Finding which of the 10 crystals that contain titanium has a maximum zone-centre phonon frequency without LO shift of 347 cm⁻¹, within 10 cm⁻¹, meant calculating the candidates one after the other, which I did with PET-OMAD-S in UPET 0.3.1. The following table gives the mean nearest-neighbour distance of all the candidates, as found in earlier calculations.

| candidate | mean nearest-neighbour distance (Å) |
|---|---|
| ZrHf2TiN4 (Cmmm) | 2.1953 |
| TiZnPd2 (Heusler) | 2.6573 |
| Zr2TiMoSi8 (Amm2) | 2.5221 |
| TiAlMo2 (P4/mmm) | 2.6371 |
| Ti4ZnSnN2 (P-6m2) | 2.2653 |
| Ti7NbN8 (C2/m) | 2.1012 |
| TiMo3CN (Imm2) | 2.0525 |
| ZrTiC2 (C2/m) | 2.2066 |
| Ti2PN (R-3m) | 2.2092 |
| TiTaSiGe (Pmmm) | 2.5730 |

Among crystals that contain titanium, a larger mean nearest-neighbour distance has mostly gone with a lower maximum zone-centre phonon frequency without LO shift in earlier results, which helped decide which candidate to try. My first choice was ZrTiC2, and its maximum zone-centre phonon frequency without LO shift turned out to be 720 cm⁻¹. To bring the value down, the next candidate needed a larger mean nearest-neighbour distance, so I took TiZnPd2 (2.6573 Å), which gave 212 cm⁻¹. From a straight line through the last two results I estimated a mean nearest-neighbour distance of about 2.5375 Å, and Zr2TiMoSi8, at 2.5221 Å, was the closest one still untried. Its result was 449 cm⁻¹. On a straight line through the previous two points the target falls at a mean nearest-neighbour distance of about 2.5803 Å. Taking the nearest candidate left, TiTaSiGe (2.5730 Å), gave 372 cm⁻¹. A straight line through the last two results puts the target at a mean nearest-neighbour distance of about 2.5895 Å. Of the crystals left, TiAlMo2 comes nearest, at 2.6371 Å, and it gave 362 cm⁻¹. We have now finished five runs without finding a suitable crystal. Taken together, the search rule and the results suggest a mean nearest-neighbour distance somewhere between 2.6371 Å and 2.6573 Å, with 347 cm⁻¹ as the value we were after, but there is no candidate left to try in that range. For reference, the closest value came from TiAlMo2, which gave 362 cm⁻¹.